## Matching a required Young's modulus within crystals of space group P-6

This entry searches 12 crystals of space group P-6 for a Young's modulus of 403 GPa within 10 GPa, calculating one candidate at a time by PET-MAD-S 1.6 in UPET. The following table collects the mean nearest-neighbour distances of the candidates, taken from earlier calculations.

```
candidate     mean nearest-neighbour distance (Å)
Hf3Rh3SiGe2                                2.5620
Ca3Ag3As2P                                 2.7995
Hf3Rh3Si2Ge                                2.5663
Ge3Sn3P6N2                                 2.1364
La2I3Br3                                   3.2105
Ca6Ag6SbAsP4                               2.7996
Ca3Ag3AsP2                                 2.7789
La2Br3F3                                   2.7272
Ta5VN6                                     2.0648
HfWN2                                      2.0933
SrTiZn6Ge3                                 2.5958
Ge3Sn3P8                                   2.3746
```

The choice is guided by a trend seen earlier for crystals of space group P-6. Where the mean nearest-neighbour distance is larger, the Young's modulus is mostly lower.

Ge3Sn3P6N2 comes first and gives 69 GPa.

The result stays under the target, so the next candidate should have a smaller mean nearest-neighbour distance. For Ta5VN6, with 2.0648 Å, I get 408 GPa.

So this is the crystal the search was meant to find.